The aim is a crystal with an effective hole mass of 0.27 mₑ, within 0.01 mₑ, chosen from 9 crystals of space group P3m1. Candidates are calculated one by one with PBEsol+D3(BJ) in GPAW 26.7.0. Here is the minimum direct gap of each candidate, as found in earlier calculations.

```json
[
  {"candidate": "Zn3BeS4", "minimum direct gap (eV)": 2.67},
  {"candidate": "CaZn2SeS2", "minimum direct gap (eV)": 1.69},
  {"candidate": "Al3Sb2As", "minimum direct gap (eV)": 0.53},
  {"candidate": "B3SbAsP", "minimum direct gap (eV)": 1.64},
  {"candidate": "Zn4TeSe2S", "minimum direct gap (eV)": 0.44},
  {"candidate": "Al3SbAsP", "minimum direct gap (eV)": 0.77},
  {"candidate": "Al4Ga2As5P", "minimum direct gap (eV)": 1.13},
  {"candidate": "AlGa2Sb3", "minimum direct gap (eV)": 0.48},
  {"candidate": "AlIn2AsP2", "minimum direct gap (eV)": 0.78}
]
```

Earlier results for crystals of space group P3m1 show that those with a larger minimum direct gap mostly have a larger effective hole mass. I use this to guide my choice.

I start with Al3Sb2As, whose effective hole mass comes out at 0.20 mₑ. The value falls short, so I look for a larger minimum direct gap and pick AlIn2AsP2, at 0.78 eV. Its result is 0.16 mₑ. The rule of thumb does not hold for AlIn2AsP2, whose result moved away from the target. Evidently the minimum direct gap is not everything. The search goes on. Since the value lies below the target, I choose a crystal with a larger minimum direct gap. This is B3SbAsP (1.64 eV), which gives 0.27 mₑ. That meets the target 0.27 mₑ within the tolerance, so the search ends with this crystal.